## Searching crystals of space group I-4m2 that contain sulfur for a target volume per atom

Which of 15 crystals of space group I-4m2 that contain sulfur has a volume per atom of 24.77 Å³, within 0.30 Å³? Volume per atom is calculated one candidate at a time with PET-OMAD-S in UPET.

The candidates, with mean atomic mass as already known:

| candidate | mean atomic mass (u) |
|---|---|
| ZnCd2S3 | 64.4 |
| Cd5Se2S3 | 81.6 |
| Ga2CuPS2 | 49.7 |
| Cd3Te2S | 104.1 |
| Cd5Se4S | 91.0 |
| Mg5SeS4 | 32.9 |
| Hg3Te2S | 148.2 |
| MgCd4SeS4 | 68.1 |
| MgHg2SeS2 | 94.8 |
| Zn2HgSe2S | 86.9 |
| CdHg2S3 | 101.6 |
| Cd4PbSeS4 | 86.4 |
| GeSb2S4 | 63.5 |
| Hg5Se2S3 | 125.7 |
| Zn3Te2S | 80.6 |

For crystals of space group I-4m2 that contain sulfur, earlier results link a higher mean atomic mass mostly to a larger volume per atom, which guides the next choice.

ZnCd2S3 first: 22.77 Å³. That is too low, so the next candidate has a higher mean atomic mass: Cd5Se2S3, with 81.6 u. It gives 26.05 Å³. By a straight line through the last two points, the target lies near 74.9 u in mean atomic mass. Zn3Te2S (80.6 u) is nearest and gives 24.86 Å³. This is the crystal sought, found after three runs.